Looking for the right mean nearest-neighbour distance among crystals that contain nitrogen

Which of 8 crystals that contain nitrogen has a mean nearest-neighbour distance of 1.8978 Å, within 0.0100 Å? Calculations with PBEsol in Quantum ESPRESSO, one candidate at a time, can find out. For every candidate, the mean atomic mass is known in advance, as follows.

| candidate | mean atomic mass (u) |
|---|---|
| Al2WMoN4 (P3m1) | 48.7 |
| ScAlBN3 (P3m1) | 20.8 |
| MnN2O6 (Pa-3) | 19.9 |
| ZrHf2Si3N8 (P1) | 46.0 |
| ScAl2GaN4 (I-4) | 28.1 |
| In6As5N (P31m) | 89.8 |
| MgHgNF (P3m1) | 64.5 |
| ZrCr2CN2 (I4mm) | 39.2 |

Earlier results for crystals that contain nitrogen show that those with a higher mean atomic mass mostly have a larger mean nearest-neighbour distance as well, which helps guide the choice. The search starts with MnN2O6, which gives 1.3582 Å. To bring the value up, a crystal with a higher mean atomic mass is chosen: MgHgNF, at 64.5 u. It gives 2.0005 Å. Too high, then. Next is Al2WMoN4, whose mean atomic mass of 48.7 u is lower, and it yields 1.8976 Å. This is the crystal the search was looking for, found after three runs.